### Step by step: reaching a chosen strain normal to the plane in Zn5NiCu4 (P4/mmm) by changing the biaxial strain in the (001) plane

At which biaxial strain in the (001) plane does the strain normal to the plane of Zn5NiCu4 (P4/mmm) reach −3.00 %, within 0.30 %? We answer this with calculations using PBE in VASP 6.6.1. Runs are available at -1.6, -0.8, +0.8 and +1.6 % and at no other settings.

The first run, at −1.6 %, gives 3.11 %.

A value that is too high can be corrected with some basic physics: a crystal that is stretched in a plane usually gets thinner across it. So we move to −0.8 %. This gives 1.52 %.

Drawing a straight line through the last two results, we expect the target near +1.47 %. We run at +1.6 %, the closest setting we can use, and get −2.81 %.

This is within the tolerance of the target, so the search ends here after three runs.